Screening crystals that contain copper for a target density

Among 12 crystals that contain copper, we look for a density of 10.53 g/cm³, allowing 0.20 g/cm³. Candidates are calculated one after another with PET-OMat-S in UPET. The table below gives the known mean atomic mass of every candidate.

```
candidate,structure,mean atomic mass (u)
LiCuSi2B2,P-3m1,24.71
Al5Cu2Ru3,P2/m,56.52
LaNi2Cu3,Cmmm,74.49
MnCuAgSnSe4,I-4,82.62
CuRh,WC type,83.23
NbCu,CsCl type,78.23
Ca2CuI2Cl4,I4/mmm,59.92
TaCuS3,Amm2,68.14
TiAl2Cu,R3m,41.34
Mg2Cu,Fddd,37.39
Cu2GeTeS2,Imm2,65.24
InCu,CsCl type,89.18
```

Among crystals that contain copper, a higher mean atomic mass has mostly gone with a higher density in earlier results. We use this to pick candidates.

1. The first result, for NbCu, is 8.46 g/cm³.
2. Since the value falls short, we try CuRh, whose mean atomic mass is higher at 83.23 u. It gives 10.46 g/cm³.

The search ends here, since this crystal is the one that matches 10.53 g/cm³.